This section seeks the share of Al replaced by In that brings the band gap of AlN (rock salt) to 1.00 eV, within 0.20 eV. The calculations are done with PBE in GPAW. Within this work, runs are possible at 0, 25, 50, 75 and 100 % and at no other settings.

At 0 %, the first run yields 4.43 eV. A value that is too high at an end of the range leaves just one direction to go. So the search moves to 25 %. This run gives 1.85 eV. Although the last step moved toward the target, it fell short, and 75 % is tried next, giving 0.34 eV. The last two runs, joined by a straight line, place the target at about 53 %. At 50 %, the nearest setting to that, the result is 1.07 eV. With this value inside the tolerance, the search is complete after four runs.

Gathered here, in order of execution, are all the runs discussed in the preceding paragraphs.

| share replaced (%) | band gap (eV) |
|---|---|
| 0 | 4.43 |
| 25 | 1.85 |
| 75 | 0.34 |
| 50 | 1.07 |